Among 13 crystals of the Cu3Au type, the search looks for a maximum zone-centre phonon frequency without LO shift of 239 cm⁻¹, allowing 6 cm⁻¹. Each candidate is calculated separately with PET-OMAD-S in UPET 0.3.1. Known beforehand for all candidates is the mean atomic mass, given here:

```json
[
  {"candidate": "VRh3", "mean atomic mass (u)": 89.92},
  {"candidate": "NbRh3", "mean atomic mass (u)": 100.41},
  {"candidate": "CaPb3", "mean atomic mass (u)": 165.42},
  {"candidate": "NaGe3", "mean atomic mass (u)": 60.22},
  {"candidate": "Ni3Ge", "mean atomic mass (u)": 62.18},
  {"candidate": "NbIr3", "mean atomic mass (u)": 167.39},
  {"candidate": "InAg3", "mean atomic mass (u)": 109.61},
  {"candidate": "Pd3Pb", "mean atomic mass (u)": 131.62},
  {"candidate": "TaRu3", "mean atomic mass (u)": 121.04},
  {"candidate": "NbCo3", "mean atomic mass (u)": 67.43},
  {"candidate": "Al3Cu", "mean atomic mass (u)": 36.12},
  {"candidate": "LaHg3", "mean atomic mass (u)": 185.17},
  {"candidate": "Cu3Sn", "mean atomic mass (u)": 77.34}
]
```

Among crystals of the Cu3Au type, a higher mean atomic mass has mostly gone with a lower maximum zone-centre phonon frequency without LO shift in earlier results. The search uses this as a guide.

For TaRu3, the first candidate, the maximum zone-centre phonon frequency without LO shift is 215 cm⁻¹. The value is too low. The candidate NbRh3 has a lower mean atomic mass, 100.41 u, and its result is 214 cm⁻¹. The result for NbRh3 moved away from the target, against the rule of thumb. The mean atomic mass alone does not decide the outcome. The search continues. Since the value is below the target, the search moves to a lower mean atomic mass. Cu3Sn, at 77.34 u, yields 208 cm⁻¹. Contrary to the rule of thumb, Cu3Sn lies further from the target. Factors other than the mean atomic mass play a part. The search goes on. Since the value is below the target, the search moves to a lower mean atomic mass. NaGe3, at 60.22 u, yields 235 cm⁻¹. This matches 239 cm⁻¹ within the tolerance. The search ends here.